### Searching crystals that contain phosphorus for a target density

One at a time, 13 crystals that contain phosphorus are calculated with PBE in VASP 6.6.1 until one shows a density of 5.197 g/cm³, within 0.080 g/cm³.

Already known for each candidate is the mean atomic mass, given in the following table.

```
candidate	structure	mean atomic mass (u)
AlIn2Sb2P	P3m1	88.52
GaBPN	Pm	31.38
AlInB2P4	R3m	35.91
Al2Ga2P3N	C2	37.54
Al3As2P	C222_1	43.63
Mn2PBr	R-3m	55.19
GaIn2Sb2P	Cm	95.64
InB3Sb2P2	Pm	56.59
Al3GaAs3P	Cm	50.80
Ga5AsP4	I-4	54.74
Ga2SbP	P3m1	73.05
Mg2CdPCl3	P4/mmm	42.62
In4SbP2N	Pmm2	82.12
```

The choice is guided by earlier results for crystals that contain phosphorus: in these, a higher mean atomic mass mostly comes with a higher density.

The search starts with Al3GaAs3P, which gives 3.687 g/cm³.

That is too low, so a crystal with a higher mean atomic mass comes next: AlIn2Sb2P, whose mean atomic mass is 88.52 u. It gives 4.752 g/cm³.

The value falls short, so the choice falls on a higher mean atomic mass: GaIn2Sb2P (95.64 u) yields 5.178 g/cm³.

Since this is within the tolerance of the target value, this crystal is the one that was looked for, found after three runs.